## Finding the biaxial strain in the (001) plane that sets the band gap of TiSiN2O (Cc)

Worked exercise: using HSE06+D3(BJ) in the unnamed plane-wave code, determine the biaxial strain in the (001) plane for which the band gap of TiSiN2O (Cc) equals 3.645 eV to within 0.010 eV. It should be borne in mind that the atomic positions and cell shapes come from a prior relaxation with PBEsol. It should be borne in mind that the computations are limited to -1.2, 0, +1.2 and +2.4 %.

The first run, at +1.2 %, gives 3.730 eV. The value is above the target. One run alone does not show the direction to move in, so we try -1.2 % next and obtain 3.896 eV. The straight line through the last pair of points crosses the target at about +2.4 %, so the next run is at +2.4 %, the nearest setting. It yields 3.647 eV. This is within the tolerance, so the search stops here.